This part concerns W2Mo (Fmmm). Using EAM calculations in LAMMPS, I search for the strain along [100] under uniaxial stress at which its volume per atom is 15.95 Å³, give or take 0.02 Å³. Runs are possible only at -3, -1.5, 0, +1.5 and +3 %, so the answer has to come from these settings.

I started at −3 %, which gives 15.63 Å³. The value so far was too low. Since stretching a crystal usually gives it more volume, I moved to 0 %, on the side this points to, and obtained 15.84 Å³. The linear estimate from the last two runs is about +1.6 %. At +1.5 %, the nearest setting I can use, the result is 15.94 Å³. Since this is within the tolerance, no further runs were needed.